## Tuning the volume per atom of WAs2 (C2/m) by biaxial strain in the (010) plane

This section describes a search for the biaxial strain in the (010) plane that brings the volume per atom of WAs2 (C2/m) to 17.08 Å³, with a tolerance of 0.05 Å³. All runs use PBEsol in the unnamed plane-wave code. Calculations can be performed only at -1.2, 0, +1.2 and +2.4 %.

The first run is made at 0 % and gives 16.68 Å³. The value obtained so far is too low. Since stretching a crystal usually gives it more volume, the next run is made with +1.2 %, which gives 16.93 Å³. A straight line through the last two runs reaches the target at about +1.9 %. The nearest available setting, +2.4 %, is used next and gives 17.19 Å³. The search is closed without a setting that meets the tolerance. For +1.2 % and +2.4 %, neighbouring settings, the results enclose the target of 17.08 Å³, but both miss it by more than allowed. +2.4 % gives the closer result, 17.19 Å³. From a linear fit through the two results, about +1.9 % is estimated for the target.